I am searching 12 crystals of three elements for a Debye temperature of 439.8 K, within 10.0 K, calculating one candidate at a time with SevenNet-l3i5 in SevenNet.

The mean nearest-neighbour distance for every candidate is known from previous runs. Here they are:

| candidate | structure | mean nearest-neighbour distance (Å) |
|---|---|---|
| K3S2O | P3 | 2.272 |
| AlAgAu | R3m | 2.665 |
| BaPbF4 | R-3m | 2.618 |
| ZrHf3O8 | P1 | 2.087 |
| VNiSb | half-Heusler | 2.556 |
| InCoO3 | cubic perovskite | 2.009 |
| Zr3Hf3O2 | P321 | 2.264 |
| Pd3Bi2O2 | R-3m | 2.333 |
| InTlAs2 | P-4m2 | 2.709 |
| InCd2N | R-3m | 2.576 |
| TaMoN | P3m1 | 2.136 |
| TaNbN2 | P-3m1 | 2.245 |

Previous results for crystals of three elements link a larger mean nearest-neighbour distance with a lower Debye temperature in most cases, and I choose the next candidate with that in mind. First run: TaMoN, with a Debye temperature of 340.7 K. That is too low, so next is a crystal with a smaller mean nearest-neighbour distance: InCoO3, at 2.009 Å. It gives 444.0 K. Good enough: this crystal meets the target, and it took two runs.